### Finding a crystal with a chosen formation energy among crystals that contain tantalum

The aim is to find, among 11 crystals that contain tantalum, one with a formation energy of -0.4064 eV/atom within 0.1000 eV/atom. Candidates are calculated one at a time with r2SCAN in VASP. Values of mean nearest-neighbour distance from prior calculations are available for all candidates:

```
candidate           mean nearest-neighbour distance (Å)
TaWMoP3 (Cm)                                      2.461
SrCaTaGaO6 (I-4)                                  2.090
TaWSi2Ge2 (P4mm)                                  2.662
TaVSi4 (C2/m)                                     2.575
Ta2MoCN2 (Amm2)                                   2.064
TaMoSiC (R3m)                                     2.275
TaNbMo2P4 (Amm2)                                  2.476
HfTaCu2 (P-6m2)                                   2.793
SrTa2SnO6 (P4/mmm)                                2.181
TaWMo (Amm2)                                      2.758
TiTa2MoSi4 (Pmm2)                                 2.590
```

Earlier results for crystals that contain tantalum show that those with a larger mean nearest-neighbour distance mostly have a higher formation energy. This guides the choice of candidates.

Starting with HfTaCu2, the result is 0.3093 eV/atom. The result exceeds the target, so the search turns to a smaller mean nearest-neighbour distance. With TaWSi2Ge2, whose mean nearest-neighbour distance is 2.662 Å, the value is -0.1510 eV/atom. A straight line through the last two results puts the target at a mean nearest-neighbour distance of about 2.589 Å. Of the candidates left, TiTa2MoSi4 comes nearest (2.590 Å), and it gives -0.2884 eV/atom. The last two results, joined by a straight line, point to a mean nearest-neighbour distance near 2.528 Å. The closest remaining candidate, TaVSi4 (2.575 Å), gives -0.3531 eV/atom. With the target at -0.4064 eV/atom, this result is close enough, and the search concludes with this crystal.